### Screening single layers for a target value of ionisation energy

This section follows a search among 12 single layers for an ionisation energy of 8.319 eV, within 0.100 eV, in which the candidates are calculated one at a time with LDA in Quantum ESPRESSO. The geometries on which these values rest were obtained earlier by relaxation with r2SCAN+D3(BJ).

Earlier calculations provide the band gap for every candidate, as collected below.

| candidate | band gap (eV) |
|---|---|
| ScCl3 | 3.7 |
| ZrS2 | 1.1 |
| SiH | 2.1 |
| ScHO2 | 4.1 |
| MgI2 | 3.5 |
| ZrMo2O8 | 3.2 |
| WSe2 | 1.6 |
| BiClO | 2.7 |
| CdCl2 | 3.7 |
| B2AsN | 1.1 |
| BiSbSe3 | 0.6 |
| Tl2O | 0.8 |

The candidates are chosen with a rule drawn from earlier results for single layers, in which those with a larger band gap have mostly shown a higher ionisation energy.

1. Taking BiSbSe3 as the first candidate, we obtain an ionisation energy of 5.855 eV.
2. As the last result is too low, we move to BiClO, whose band gap is larger at 2.7 eV, and obtain 7.668 eV.
3. Taking the last two results as lying on a straight line, one expects the target near a band gap of 3.5 eV. We therefore calculate MgI2, whose band gap of 3.5 eV is the closest left, and obtain 6.613 eV.
4. Contrary to the rule of thumb, MgI2 takes the result further from the target, which shows that the band gap is not the only factor at work. We continue the search all the same. Being too low, this points towards a larger band gap. The candidate ScCl3, with a band gap of 3.7 eV, gives 8.318 eV.

The value lies within the tolerance, so this is the crystal the search was meant to find.